Finding the share of O replaced by As that gives Ta2O5 (Pmmn) a wanted distance to the site's neighbours

The aim is to find the share of O replaced by As at which Ta2O5 (Pmmn) has a distance to the site's neighbours of 1.91 Å, to within 0.03 Å. Runs are made with SevenNet-l3i5 in SevenNet. The available settings are 0, 2.5, 5 and 10 %. Runs at other values are not possible.

At 5 % the result is 2.38 Å. This is too high, and one run does not show which way to go, so a second run is made at 2.5 %. It gives 2.37 Å. The direction was right but the step too small. A run at 0 % gives 1.92 Å. That is close enough to the target 1.91 Å, and the search ends after three runs.